A search among crystals that contain lutetium for a given band gap

Among 9 crystals that contain lutetium, one with a band gap of 1.2 eV, within 0.2 eV, is sought. Calculations with r2SCAN+rVV10 in VASP 6.6.1 are run one candidate at a time.

The formation energy of every candidate is known from earlier calculations. We list them below.

| candidate | structure | formation energy (eV/atom) |
|---|---|---|
| Lu2Pd2Sn | P4/mbm | -0.968 |
| LuS | rock salt | -2.165 |
| Lu2Al3Fe | R-3m | -0.450 |
| LaLuAl2O6 | Imm2 | -3.701 |
| LaLuAl2O6 | P-3m1 | -3.502 |
| LuMgNO | P4/mmm | -2.486 |
| LiLuRhSb | F-43m | -0.905 |
| Lu2Ge2O5 | P-3m1 | -2.288 |
| Lu2Pd2Pb | P4/mbm | -0.872 |

Earlier results for crystals that contain lutetium show a trend. Those with a higher formation energy mostly have a smaller band gap. We use this to guide the choice. The first candidate is LiLuRhSb. Its band gap comes out at 0.8 eV. The result is below the target. The next choice is Lu2Pd2Sn, with a lower formation energy of -0.968 eV/atom. It gives 0.0 eV. The result for Lu2Pd2Sn moved away from the target, against the rule of thumb. So the formation energy is not all that counts. The search goes on. Since the value is too low, we move to a lower formation energy. The candidate is LuS (-2.165 eV/atom), which gives 0.0 eV. Too low. A crystal with a lower formation energy is next. LuMgNO has -2.486 eV/atom and gives 1.3 eV. The result is close enough to the target of 1.2 eV. This crystal is the answer, found after four runs.